# Determination of the strain along [001] under uniaxial stress that yields a prescribed maximum zone-centre phonon frequency without LO shift in YAs (rock salt)

The aim is a maximum zone-centre phonon frequency without LO shift of 215.84 cm⁻¹ for YAs (rock salt), with a tolerance of 2.00 cm⁻¹. The required strain along [001] under uniaxial stress is located by a series of PBEsol calculations in VASP 6.6.1. The settings considered here are restricted to -2.25, -1.5, -0.75 and 0 %.

Starting at 0 %, the calculation gives 189.95 cm⁻¹. The first calculation used the setting at one end of the range and gave a value below the target. The search was accordingly restricted to the remaining side, where −0.75 % yielded 199.52 cm⁻¹. A linear estimate from the last two runs places the target near −2.03 %. The closest setting available is −2.25 %, and it yields 219.50 cm⁻¹. The target lies between the results at −2.25 % and −0.75 %, so −1.5 % is tried next, giving 209.38 cm⁻¹. The results for −2.25 % and −1.5 % lie on either side of 215.84 cm⁻¹, and no other settings are available between them. Since both miss the tolerance, the search is concluded without success. The closer result, 219.50 cm⁻¹, belongs to −2.25 %, and a linear estimate places the target near −1.98 %.